Among 15 crystals of space group P4_2/mnm that contain germanium, the one with a formation energy of -0.10 eV/atom, within 0.02 eV/atom, was sought by calculating one candidate after another with PBE in VASP.

The table below lists the volume per atom of each candidate, as known from earlier calculations.

```
candidate  volume per atom (Å³)
CoGe3                      17.4
MnGa2Ge                    16.6
YNi4Ge2                    14.2
VCo4Ge2                    12.8
TmFe4Ge2                   14.0
ErCo4Ge2                   13.8
DyFe4Ge2                   14.2
PrNi4Ge2                   14.8
TmCo4Ge2                   13.7
PrCr4Ge2                   16.2
YCr4Ge2                    15.4
GeO2                        9.8
ScNi4Ge2                   13.5
LuCr4Ge2                   15.0
HfNi4Ge2                   13.3
```

Since earlier results for crystals of space group P4_2/mnm that contain germanium mostly pair a larger volume per atom with a higher formation energy, candidates were chosen with this in mind. The first calculation, for TmCo4Ge2, gives a formation energy of -0.39 eV/atom. Since the result lies below the target, the next candidate has a larger volume per atom. It is LuCr4Ge2, at 15.0 Å³, and it gives -0.09 eV/atom. This is the crystal that was sought, and the search ends here.